**Thickness of a film with (010) faces required for a target band gap of MgCd2HgSe4 (Cm)**

At which thickness of a film with (010) faces does the band gap of MgCd2HgSe4 (Cm) reach 1.89 eV, within 0.03 eV? Calculations with PBEsol in VASP answer this. Calculations are available only at 4.3, 6.4, 8.6 and 10.7 Å.

The search begins at 8.6 Å, giving 1.40 eV. This is too low, and one run does not show which way to go, so a second run follows at 4.3 Å. It gives 1.90 eV. The target 1.89 eV is met within the tolerance, which ends the search after two runs.